# Minimum direct gap of Ta3NbO10 (Pm) as a function of biaxial strain in the (001) plane

The biaxial strain in the (001) plane is varied until the calculated minimum direct gap of Ta3NbO10 (Pm) comes within 0.020 eV of 2.756 eV. All runs use PBEsol in VASP. The setting can take only the values -1, 0, +1 and +2 %, and no others are available for calculation.

A first calculation at 0 % gives a value of 2.637 eV. The value lies below the target. To establish the direction, a second run is made at +2 %, with the result 2.854 eV.

A linear estimate from the last two runs places the target near +1.1 %. The closest available setting is +1 %, which gives 2.749 eV. As this is within the tolerance of the target value, no further runs were made. The search required three runs.

In order of execution, the runs were as follows.

| strain (%) | minimum direct gap (eV) |
|---|---|
| 0 | 2.637 |
| 2 | 2.854 |
| 1 | 2.749 |